**Finding a target maximum zone-centre phonon frequency without LO shift within crystals that contain hafnium**

Task: among 9 crystals that contain hafnium, find one with a maximum zone-centre phonon frequency without LO shift of 593.41 cm⁻¹, within 10.00 cm⁻¹. The maximum zone-centre phonon frequency without LO shift is calculated one candidate at a time with PET-OMAD-S in UPET 0.3.1.

Below, the bulk modulus of each candidate, taken from earlier calculations.

```
candidate,structure,bulk modulus (GPa)
HfMo2Si6,C222,175.98
Hf4CN2,I-4m2,212.09
MgHf2Nb,Pmm2,93.24
Hf2Nb2CN3,P4mm,256.27
Hf4C3N,Cmmm,240.06
Sr6HfO8,Fm-3m,92.68
HfSi2SnO8,Cmmm,243.59
HfTiTaN3,P-3m1,276.70
Hf2W2PbS6,P4/mmm,102.66
```

In earlier results on crystals that contain hafnium, bulk moduli and maximum zone-centre phonon frequencies without LO shift mostly rise together: a higher bulk modulus, a higher maximum zone-centre phonon frequency without LO shift. That guides the choice. First up: MgHf2Nb. Result: 277.28 cm⁻¹. Too low. A crystal with a higher bulk modulus comes next: Hf4C3N, at 240.06 GPa. It gives 683.25 cm⁻¹. Linear estimate from the last two results: a bulk modulus near 207.57 GPa. Of the remaining candidates, Hf4CN2, at 212.09 GPa, comes nearest. Result: 591.84 cm⁻¹. This is the crystal that was looked for.